Task: find the strain along [010] under uniaxial stress at which the mean nearest-neighbour distance of InAlN2 (Pna2_1) reached 1.9678 Å, within 0.0007 Å. Calculations were run with PBE in VASP. We could run the calculations at -1, 0, +1 and +2 %, and at no other settings.

The series began at +2 %, with a result of 1.9768 Å. The value so far was too high. Since stretching a crystal usually moves its atoms apart, the next run used 0 %, on the side this pointed to, and gave 1.9700 Å.

Fitting a straight line to the last two runs gave about -0.6 %. The closest setting on hand, -1 %, was run next and gave 1.9663 Å. The search ended without a match. The target, 1.9678 Å, lay between the results for -1 % and 0 %, two neighbouring settings, yet both missed it by more than the tolerance. -1 % came closest at 1.9663 Å. Linear interpolation put the target at roughly -0.6 %.